Using MACE-MPA-0 in MACE, we compute the formation energy of 9 crystals that contain zinc one by one until a candidate reaches -1.463 eV/atom within 0.060 eV/atom. The following table collects the volume per atom of each candidate as obtained in earlier calculations.

```
candidate,structure,volume per atom (Å³)
Zn2GaPN4,I-4,10.9
Zn3AsP,Cmme,19.8
ZnSe,NiAs type,19.4
ZnSiBi2,P4/mmm,24.3
MgZnO2,I4_1/amd,9.9
LuMgZn2,Heusler,19.4
Zn4TeSe2S,Pm,24.2
Zn5HgTe6,P3m1,31.0
MgZn3Cd4O8,P1,14.5
```

In earlier results for crystals that contain zinc, crystals with a larger volume per atom mostly show a higher formation energy. The search relies on this trend.

1. MgZnO2 comes first, with a calculated formation energy of -2.143 eV/atom.
2. This is too low, so we turn to a crystal with a larger volume per atom: MgZn3Cd4O8, with a volume per atom of 14.5 Å³, gives -1.490 eV/atom.

The crystal thus meets the target of -1.463 eV/atom, and no further candidate is needed.